To establish the share of S replaced by Se that gives MgHgS2 (R3m) a mean nearest-neighbour distance of 2.5029 Å (tolerance 0.0030 Å), a series of AM05 calculations was performed with SIESTA. Runs are available at 0, 16.7, 83.3 and 100 % and at no other settings.

At 0 %, the initial run gave a value of 2.4946 Å.
An extreme setting was used for the first run, and its value fell short of the target. The remaining candidates therefore all lay to one side of it. Moving to 16.7 % gave 2.5018 Å.
With this value inside the tolerance, the search was concluded.